At which share of S replaced by Se does the maximum zone-centre vibration frequency of HgS (zinc blende) reach 243.67 cm⁻¹, within 2.00 cm⁻¹? Calculations with SevenNet-0 in SevenNet 0.13.0 answer this. At settings other than 0, 25, 50, 75 and 100 %, no runs can be done.

At 0 %, the first run gives 250.70 cm⁻¹. Starting from an extreme setting gave a value that was too high. That leaves settings on one side only, and 50 % comes next, with a result of 236.37 cm⁻¹. Following a straight line through the last two runs leads to about 25 %. At 25 %, nearest to that, the result is 239.57 cm⁻¹. Between 0 % and 25 % lies the target, 243.67 cm⁻¹, but neither of these neighbouring settings comes within the tolerance. 25 % gives the closest result, 239.57 cm⁻¹. Interpolating linearly between the two results gives an estimate of about 16 %.